### Finding the biaxial strain in the (001) plane that gives PdPtSi2 (Pmn2_1) a target density

At what biaxial strain in the (001) plane does the density of PdPtSi2 (Pmn2_1) reach 10.031 g/cm³, to within 0.020 g/cm³? This is answered with a series of LDA calculations in VASP 6.6.1. No intermediate settings are available, as runs are limited to -1.6, -0.8, 0, +0.8 and +1.6 %.

Starting at 0 % gives a value of 10.204 g/cm³.

Because stretching a crystal usually lowers its density and the current value is too high, the workflow selects +1.6 % as the next setting. It returns 10.041 g/cm³.

That is within the tolerance of the target value, and no further runs are needed.